This search goes through 13 crystals that contain nickel to find one with a volume per atom of 14.0 Å³ within 0.2 Å³. The calculations use PBE in SIESTA 5.4.2, one crystal at a time. The following table lists the candidates together with their known mean atomic mass.

```
candidate           mean atomic mass (u)
LiNiO2 (P4/mmm)                       24
Ni4Pt3IrSi8 (Pm)                      77
CoNi2RuSi4 (Pm)                       49
Ni2SiGe (Pmm2)                        55
In3Ni3Sb2 (Pmm2)                      96
NbNiWSi6 (I4mm)                       56
CoNiSiGe (P4mm)                       55
MnFeNi5Pd (P4/mmm)                    64
AlIn3Ni2Cu2 (I4mm)                    77
NiIrSi2 (Pmm2)                        77
Ni2Cu3 (C2/m)                         62
Ni3Au3Sn2 (P-6m2)                    126
NiPtSi2 (Pmn2_1)                      77
```

Among crystals that contain nickel, a higher mean atomic mass has mostly gone together with a larger volume per atom in earlier results. The search uses this as a guide.

Starting with Ni2Cu3, we obtain a volume per atom of 11.4 Å³.

This is too low, so a crystal with a higher mean atomic mass is next: Ni4Pt3IrSi8, whose mean atomic mass is 77 u. It gives 13.8 Å³.

The search is complete after two runs, with this crystal as the result.